Locating a chosen formation energy among crystals that contain lithium

Among 14 crystals that contain lithium, we look for one whose formation energy comes to -0.482 eV/atom, allowing 0.100 eV/atom. The formation energy is obtained with LDA in VASP, candidate by candidate. Values of the mean nearest-neighbour distance, known from earlier calculations, are available for all candidates and are gathered below.

| candidate | mean nearest-neighbour distance (Å) |
|---|---|
| CsLiPb2Cl6 (P4/mmm) | 2.97 |
| Li2NiAs2 (Cmcm) | 2.47 |
| Li2Zn2GaSb (R3m) | 2.62 |
| BaCaLi2H6 (Fm-3m) | 2.02 |
| LiZn (P4/mmm) | 2.58 |
| LiHfTiBiO6 (R3) | 1.99 |
| Li2TaVO6 (C2/m) | 1.90 |
| CaLiBi (half-Heusler) | 3.05 |
| LiCo6P4 (P-6m2) | 2.22 |
| LiInO2 (P6_3/mmc) | 1.86 |
| Li6Zn2Pd6GeSn (Fmm2) | 2.56 |
| Li2TaSbN4 (C2/m) | 2.12 |
| KLi4NbO5 (P-1) | 1.95 |
| LiCdAuSn (F-43m) | 2.87 |

For crystals that contain lithium, earlier results link a larger mean nearest-neighbour distance to a higher formation energy in most cases. The choice of the next candidate follows this rule. We begin with BaCaLi2H6, which gives -0.650 eV/atom. Since the value falls short of the target, the search moves to Li2TaSbN4, whose mean nearest-neighbour distance of 2.12 Å is larger. Its result is -0.706 eV/atom. Here the rule of thumb fails, as the value for Li2TaSbN4 has moved away from the target. Other factors besides the mean nearest-neighbour distance must play a part, and further candidates are needed. Since the value falls short of the target, the search moves to LiCo6P4, whose mean nearest-neighbour distance of 2.22 Å is larger. Its result is -0.814 eV/atom. The step to LiCo6P4 did not bring the value closer to the target, despite the rule of thumb. Evidently the mean nearest-neighbour distance is not the only factor, and the search proceeds. Being too low, the value points to a larger mean nearest-neighbour distance. Accordingly, Li2NiAs2 (2.47 Å) is calculated next, giving -0.491 eV/atom. Since this falls within the tolerance, the search is complete and this crystal is the answer.